Looking through films with (11-20) faces for the right surface energy

This search goes through 9 films with (11-20) faces looking for a surface energy of 1.7 J/m², within 0.1 J/m². We run r2SCAN+rVV10 in the unnamed plane-wave code on one candidate at a time. Earlier calculations already give the mean nearest-neighbour distance of each candidate, listed below.

```
candidate        crystal structure    film  mean nearest-neighbour distance (Å)
CaClF(11-20)              P6_3/mmc   9.8 Å                                2.420
ZrZnN2(11-20)                 P3m1   8.2 Å                                1.964
NaBiO3(11-20)                  R-3   8.4 Å                                2.106
BaMg2As2(11-20)              P-3m1   6.7 Å                                2.756
BeCdTeSe(11-20)               P3m1  12.5 Å                                2.356
MgCdS2(11-20)                 P3m1  12.2 Å                                2.434
Y2ZnNiO6(11-20)                R-3   5.4 Å                                1.932
LiNiSO(11-20)                 P3m1   4.5 Å                                1.967
LiOsO3(11-20)                 R-3c   5.1 Å                                1.862
```

We lean on earlier results for films with (11-20) faces, in which a larger mean nearest-neighbour distance mostly goes together with a lower surface energy.

1. The first candidate is MgCdS2(11-20), and it gives 0.6 J/m².
2. Too low. Going to a smaller mean nearest-neighbour distance, we tried LiOsO3(11-20) (1.862 Å) and got 1.6 J/m².

With that, we have found the crystal we wanted, and no further candidates need checking.